**Solution: choosing among films with (010) faces by maximum atomic spin moment**

Using PBE in the unnamed code, we calculate the maximum atomic spin moment of 15 films with (010) faces one by one until we find a maximum atomic spin moment of 3.340 μB within 0.200 μB.

The table below lists the mean nearest-neighbour distance for each candidate, taken from earlier calculations.

| candidate | crystal structure | film | mean nearest-neighbour distance (Å) |
|---|---|---|---|
| Ti2CuSi(010) | – | 7 Å, Cu at the surface | 2.464 |
| CoAs(010) | Pnma | 5.2 Å | 2.268 |
| Fe6CoCu(010) | – | 8 Å, Cu at the surface | 2.434 |
| Fe2CoPt(010) | Immm | 6.4 Å | 2.477 |
| LiLa2RuO6(010) | P2_1/c | 11.6 Å | 2.030 |
| Fe3Co2B5(010) | – | 7 Å, Co at the surface | 1.922 |
| Fe2CoNi(010) | Cm | 5.0 Å | 2.405 |
| Na2CoRuO4(010) | C2/m | 4.5 Å | 2.031 |
| Mn2WB4(010) | Immm | 4.6 Å | 1.948 |
| CrAs(010) | Pnma | 3.6 Å | 2.444 |
| NaLaNi2O4(010) | Amm2 | 3.6 Å | 1.970 |
| Na2CoSnO4(010) | C2/m | 7.9 Å | 2.065 |
| MnZnPd4(010) | P2_1/m | 4.1 Å | 2.577 |
| CaEuSb4(010) | – | 9 Å, Eu at the surface | 3.022 |
| Co9Cu(010) | Amm2 | 12.5 Å | 2.439 |

Earlier results for films with (010) faces show that those with a larger mean nearest-neighbour distance mostly have a larger maximum atomic spin moment. We use this to decide which candidate to try next.

1. The first candidate is Co9Cu(010), and its maximum atomic spin moment comes out as 1.935 μB.
2. The result is below target, so MnZnPd4(010), with a larger mean nearest-neighbour distance of 2.577 Å, is next. It gives 4.069 μB.
3. A linear estimate from the last two points suggests a mean nearest-neighbour distance near 2.530 Å. The closest remaining candidate is Fe2CoPt(010), at 2.477 Å, which gives 2.931 μB.

So the search finds nothing. Taken together, the results and the search rule say the mean nearest-neighbour distance of the wanted crystal should lie between 2.477 Å and 2.577 Å. When we check the candidates still left, none lies in that range. For the record, the best result was 2.931 μB, for Fe2CoPt(010).